Problem: determine the biaxial strain in the (010) plane that gives WMoSe4 (Pmmn) an effective hole mass of 0.92 mₑ ± 0.01 mₑ. Method: PBE+D3(BJ), as run in VASP 6.6.1. Only the settings -0.5, 0, +0.5 and +1 % can be computed.

We begin at 0 %, which yields 0.90 mₑ. The value is below the target. Since a single point gives no direction, a second run follows at +0.5 %. It gives 0.86 mₑ.

The value moved away from the target, so the direction is reversed. At -0.5 % the result is 0.92 mₑ. This agrees with the target of 0.92 mₑ to within the tolerance, which ends the search after three runs.